Dependence of the maximum zone-centre phonon frequency without LO shift of InSe (P-6m2) on biaxial strain in the (0001) plane

This section finds the biaxial strain in the (0001) plane giving InSe (P-6m2) a maximum zone-centre phonon frequency without LO shift of 223.68 cm⁻¹, within 0.70 cm⁻¹, using rev-vdW-DF2 calculations in VASP. Calculations are available only at -1.2, 0, +1.2 and +2.4 %.

The first run, at 0 %, gives 218.30 cm⁻¹. The result is too low. A second point at +2.4 % is needed to establish the direction. It gives 209.59 cm⁻¹. From the last two points, a straight line predicts the target at about -1.5 %. Running at -1.2 %, the nearest available value, gives 223.21 cm⁻¹. That lies within the tolerance, so no further runs are made.